We seek the biaxial strain in the (0001) plane at which Ga4Tl4Se5S3 (P3m1) attains a strain normal to the plane of 1.25 %, within 0.10 %, using PBE+D3(BJ) calculations in GPAW. Calculations are, however, available only at -2, -1, +1 and +2 %, so the answer must be drawn from these settings alone.

The first run, at +2 %, gives -1.58 %. Because a crystal that is stretched in a plane usually gets thinner across it, a value that is too low indicates which side of the range to explore. The next run, at +1 %, yields -0.88 %.

Drawing a straight line through the two most recent results, one expects the target at roughly -2.0 %. At -2 %, the nearest available setting, the value is 1.24 %. The target of 1.25 % is thereby met to within the tolerance, and the search stops here.